**Finding the pressure that gives LuY2ClO4 (P4/mmm) a chosen lattice parameter c**

Problem: find the pressure for which the calculated lattice parameter c of LuY2ClO4 (P4/mmm) lies within 0.030 Å of 8.940 Å. Method: PBE, in VASP. Only the following settings are available for runs: 0, 3, 6 and 9 GPa.

At 9 GPa, the starting point, the result is 8.316 Å. Because pressure usually shortens the lattice parameters, a result that is too low points toward 3 GPa. Running at 3 GPa, we obtain 8.670 Å. A straight line through the last two runs reaches the target at about -1.6 GPa. The nearest available setting is 0 GPa, which gives 8.920 Å. The value falls within the tolerance, so no further runs are needed. In all, the search took three runs.